The goal is a formation energy of −0.603 eV/atom, within 0.070 eV/atom. There are 8 crystals of space group R-3m to choose from, and each is calculated with LDA in SIESTA only when needed.

The table below lists the mean nearest-neighbour distance of every candidate, taken from earlier calculations.

```
candidate  mean nearest-neighbour distance (Å)
InAuO2                                    2.07
PtTe                                      2.62
Hf2BO                                     2.30
VSnO2                                     2.09
CoNi4Si10                                 2.29
TiSnN2                                    2.20
NaTlF2                                    2.41
Al2GeTe4                                  2.75
```

In earlier results for crystals of space group R-3m, crystals with a larger mean nearest-neighbour distance mostly show a higher formation energy. That is the rule used here to select candidates.

First, InAuO2 is calculated, giving −1.206 eV/atom. With the value below the target, CoNi4Si10 is chosen for its larger mean nearest-neighbour distance of 2.29 Å. It yields −0.500 eV/atom. That is too high, so the next candidate should have a smaller mean nearest-neighbour distance: TiSnN2, with 2.20 Å. It gives −0.987 eV/atom. No untried candidate has a mean nearest-neighbour distance between 2.20 Å and 2.29 Å, which is where the results so far and the search rule place the wanted crystal. With that, the search is over after three runs. The nearest value came from CoNi4Si10: −0.500 eV/atom.